For HfCoNiSi2 (Cccm), the aim is a mean nearest-neighbour distance of 2.3715 Å, within 0.0020 Å, by adjusting the biaxial strain in the (001) plane. Each run is calculated with r2SCAN in VASP. Calculations are available only at -1.2, 0, +1.2 and +2.4 %.

At 0 %, the first run yields 2.3512 Å. Since stretching a crystal usually moves its atoms apart and the present value is too low, +1.2 % is the natural next setting. It yields 2.3638 Å.

A straight line through the last two runs reaches the target at about +1.9 %. The nearest available setting, +2.4 %, gives 2.3715 Å. The result meets the target of 2.3715 Å within the tolerance, so the search stops here.